**Determination of the share of Pt replaced by Au that sets the density of states near the Fermi level of Pt (fcc)**

The task is to find the share of Pt replaced by Au at which the density of states near the Fermi level of Pt (fcc) reaches 1.432 states/eV per atom, within 0.060 states/eV per atom. This is determined by calculations with r2SCAN in VASP. Calculations are available only at the following settings: 0, 25, 75 and 100 %.

At 75 %, the calculated value is 0.413 states/eV per atom. As the value is too low and one run gives no direction, a second calculation is performed at 25 %, with the result 0.985 states/eV per atom. Continuing in the same direction, a run at 0 % gives 1.463 states/eV per atom. The deviation from the target is within the tolerance, which ends the search. By interpolation between the calculated points, exactly 1.432 states/eV per atom corresponds to roughly 1.6 %.

The runs described above are listed below in the order in which they were performed.

```
share replaced (%),DOS within 0.4 eV of the Fermi level (states/eV per atom)
75,0.413
25,0.985
0,1.463
```